The strain along [11-20] under uniaxial stress at which the mean nearest-neighbour distance of BN (R3m) reaches 1.4418 Å, within 0.0008 Å, is sought by calculations with rev-vdW-DF2 in VASP 6.6.1. No settings other than -2, -1, 0, +1 and +2 % were considered in the runs.

The first calculation, at 0 %, results in 1.4495 Å. So far the value is too high. -1 % is tried next, since stretching a crystal usually moves its atoms apart. It gives 1.4414 Å. This is within the tolerance, and the search is ended. An interpolation between the runs gives about -0.95 % as the setting for exactly 1.4418 Å.